**Finding the biaxial strain in the (0001) plane that gives GaS (R-3m) a chosen minimum direct gap**

The aim is to find the biaxial strain in the (0001) plane that brings the minimum direct gap of GaS (R-3m) to 2.0 eV, to within 0.1 eV. Calculations use r2SCAN+rVV10 in the unnamed code. Any run has to use one of -2.4, -1.2, 0, +1.2 and +2.4 %.

We start at +1.2 % and obtain 1.8 eV. Since the result falls short and a single run cannot show the direction, we probe 0 %. The result is 2.1 eV. This lies within the tolerance of the target, so the search ends after two runs. An interpolation between runs gives about +0.40 % for exactly 2.0 eV.